To find the strain along [100] under uniaxial stress at which AlIn5As6 (Cm) has a volume per atom of 27.04 Å³ (within 0.04 Å³), I ran r2SCAN calculations in the unnamed code. We can run the calculations at -3, -1.5, 0, +1.5 and +3 % and at no other setting.

The first run, at 0 %, gives 27.47 Å³. So far the value is too high. The next setting follows from the fact that stretching a crystal usually gives it more volume, which points to -1.5 %. Its result is 27.27 Å³. Drawing a straight line through the last two results gives roughly -3.2 %. The next run is at -3 %, the nearest available setting, and gives 27.06 Å³. This is close enough to 27.04 Å³, and the search ends after three runs.